# Screening crystals that contain cobalt by volume per atom

The aim is to find, among 11 crystals that contain cobalt, one with a volume per atom of 10.8 Å³, within 0.1 Å³. Candidates are calculated one by one with N12 in VASP 6.6.1.

The candidates and their known mean atomic masses:

```
candidate    structure  mean atomic mass (u)
HfCo2Ge2        I4/mmm                    88
Co3NiSi3Ge          R3                    49
Hf2Co4SiGe3       Amm2                    84
Co3PdSi3Ge          R3                    55
HfCo2Si2        I4/mmm                    71
Co3IrSi3Ge          R3                    66
In2Co           I4/mcm                    96
HfCo2SiGe         Cmcm                    79
Hf2Co4Si3Ge       Amm2                    75
Al5CoRu4        P4/mmm                    60
CoSi             P2_13                    44
```

The choice draws on earlier results for crystals that contain cobalt: there, a higher mean atomic mass usually comes with a larger volume per atom. The search starts with In2Co, which gives 18.0 Å³. Too high, so the search moves to a lower mean atomic mass and takes CoSi (44 u), which yields 10.8 Å³. The target is met by CoSi, at 10.8 Å³, after two runs.